Searching crystals that contain aluminium for a chosen formation energy

Here we look for a crystal with a formation energy of −2.5641 eV/atom, within 0.1000 eV/atom, among 16 crystals that contain aluminium. One candidate at a time is calculated with MACE-MPA-0 using MACE.

Earlier calculations give the volume per atom of each candidate, listed in the table below.

```
candidate     structure  volume per atom (Å³)
Al5Rh              Amm2                  15.0
TiAlBi2O6          Amm2                  12.6
AlGaB2O6            R32                   8.6
YScAl2N4             Cm                  11.4
LaScAlBiO6         P4/n                  12.3
AlGa2P3           I-4m2                  20.8
AlGa3Sb4            R3m                  29.8
Al5Ir              R-3c                  14.8
AlNi5              C2/m                  11.2
Al4Ni2PtIr         Pmm2                  13.2
Ta2NbAl9           Fmmm                  15.3
YSc2AlN4            R3m                  11.5
Al3In2Sb4As        Imm2                  30.9
Al3InO6            C2/m                  11.1
Al3GaGeSb2Te         Cm                  28.6
Al4As2PN             Cm                  18.8
```

Among crystals that contain aluminium, those with a larger volume per atom have mostly shown a higher formation energy in earlier results. That rule guides the choice here.

The first candidate is AlGa3Sb4, and its formation energy comes out as −0.1636 eV/atom. The value lies above the target. A crystal with a smaller volume per atom is therefore next: TiAlBi2O6, whose volume per atom is 12.6 Å³. It gives −2.1987 eV/atom. A straight line through the last two results puts the target at a volume per atom of about 9.5 Å³. Among the crystals left, AlGaB2O6 comes nearest (8.6 Å³), and it gives −2.5717 eV/atom. That value is close enough to the target of −2.5641 eV/atom, and this crystal is the one the search was after. It took three runs.